Searching crystals of space group R-3 that contain oxygen for a wanted minimum direct gap

We look among 9 crystals of space group R-3 that contain oxygen for one with a minimum direct gap of 1.549 eV, within 0.200 eV. Each candidate is calculated separately with PBE+D3(BJ) in CP2K. The volume per atom of every candidate is already known from previous calculations. The values are collected here:

```
candidate  volume per atom (Å³)
AlGaO3                     9.28
CdSnO3                    13.49
MgSiO3                     9.00
ZnSiO3                     9.18
MgGeO3                    10.09
GaInO3                    11.55
MgSnO3                    11.74
Al2O3                      9.01
ZnSnO3                    11.78
```

In earlier work on crystals of space group R-3 that contain oxygen, crystals with a larger volume per atom mostly had a smaller minimum direct gap. We rely on this trend, within crystals of space group R-3 that contain oxygen, to pick the next candidate.

1. The first calculation, for CdSnO3, gives 0.989 eV.
2. As the value falls short of the target, the next candidate is chosen with a smaller volume per atom. This is ZnSnO3 (11.78 Å³), which yields 1.293 eV.
3. A straight line through the last two results puts the target at a volume per atom of about 10.34 Å³. Of the crystals left, MgGeO3 comes nearest (10.09 Å³), and it gives 3.587 eV.
4. From the last two results, a linear estimate gives a volume per atom of about 11.59 Å³. Among the crystals not yet calculated, GaInO3 is closest with 11.55 Å³. Its result is 1.633 eV.

We have found the crystal we were looking for, after four runs.